## Crystals that contain aluminium and their band gaps: finding a match

We're looking among 14 crystals that contain aluminium for one with a band gap of 1.87 eV, give or take 0.10 eV. Each candidate is calculated with revPBE in Quantum ESPRESSO, one after the other. We can start from what earlier calculations tell us, namely the mean nearest-neighbour distance of each candidate:

| candidate | structure | mean nearest-neighbour distance (Å) |
|---|---|---|
| La2AlPtSi2 | Imm2 | 2.718 |
| YAlO3 | R-3c | 1.987 |
| ScAl2GaN4 | P-42m | 1.960 |
| GaAlP2 | P-4m2 | 2.393 |
| Zr3Al | Cu3Au type | 3.112 |
| NbAlC | P4/nmm | 2.093 |
| AlPt3 | Cu3Au type | 2.779 |
| AlRu | CsCl type | 2.611 |
| Al2GaInO6 | R3 | 1.946 |
| Ca2TaAlO6 | P4/mmm | 2.061 |
| GaAlP2 | P3m1 | 2.392 |
| LuMn4Al8 | I4/mmm | 2.580 |
| AlGa2InP4 | P-42m | 2.424 |
| AlInO3 | R32 | 2.000 |

We can lean on what is known for crystals that contain aluminium. There, those with a larger mean nearest-neighbour distance have mostly shown a smaller band gap, and this guides the choice. Let's begin with GaAlP2 (P-4m2). Its band gap is 1.69 eV. We're under the target, so the next candidate should have a smaller mean nearest-neighbour distance. GaAlP2 (P3m1) has 2.392 Å, and it comes out at 1.55 eV. Against what the rule of thumb suggests, GaAlP2 (P3m1) takes us further from the target, which shows the mean nearest-neighbour distance isn't the whole story. Since that's too low, we look for a smaller mean nearest-neighbour distance. For NbAlC the mean nearest-neighbour distance is 2.093 Å, and the result is 0.00 eV. The rule of thumb doesn't hold for NbAlC: the result got further from the target, so other things matter besides the mean nearest-neighbour distance. Since that's too low, we look for a smaller mean nearest-neighbour distance. For Al2GaInO6 the mean nearest-neighbour distance is 1.946 Å, and the result is 2.96 eV. Using a straight line through the two latest results, we'd want a mean nearest-neighbour distance of about 2.000 Å. Among those left, AlInO3 is nearest at 2.000 Å, and its result is 2.36 eV. We're over the target, so the next candidate should have a larger mean nearest-neighbour distance. Ca2TaAlO6 has 2.061 Å, and it comes out at 1.87 eV. Since the result is within the tolerance of the target value, this is the crystal we wanted.